### Searching crystals that contain hafnium for a target density

Our task is to find, among 10 crystals that contain hafnium, a crystal with a density of 10.415 g/cm³, within 0.100 g/cm³. Each candidate gets its own PBE+U calculation in VASP 6.6.1. Here is the mean atomic mass for all the candidates, known before we begin:

```
candidate	structure	mean atomic mass (u)
HfTiS2O2	Cmmm	53.7
HfB2	P6/mmm	66.7
Zr2HfTiO8	P-42m	44.7
HfTiPb2O6	P4mm	73.7
HfO2	P4_2/nmc	70.2
SrHf2PbO6	Pmm2	74.8
HfTiPb2O6	R3m	73.7
Ce3HfO8	P4/mmm	60.6
BaHfAl2O6	R32	46.6
Hf3GeO8	Pm-3m	61.3
```

Earlier results for crystals that contain hafnium show that those with a higher mean atomic mass mostly have a higher density. We use that to pick which candidate to try. Our first calculation, for BaHfAl2O6, gives a density of 6.983 g/cm³. That is too low, so we pick a crystal with a higher mean atomic mass: HfO2, at 70.2 u, which gives 10.381 g/cm³. That matches what we want, so this crystal is our answer.